This part of the work searches over share of Ga replaced by Al for Ga2O3 (C2/m) until its band gap matches 4.61 eV to within 0.10 eV, using PBEsol calculations in Quantum ESPRESSO. Runs are only possible at 0, 25, 50, 75 and 100 %.

The first run, at 50 %, gives 3.33 eV. That is too low, and one run doesn't tell us which way to go, so we tried 25 % next. It gives 2.66 eV. The linear estimate from the two most recent runs is about 98 %, so we went to the nearest available setting, 100 %. That gives 4.55 eV. That is within the tolerance, so the search ends here after three runs.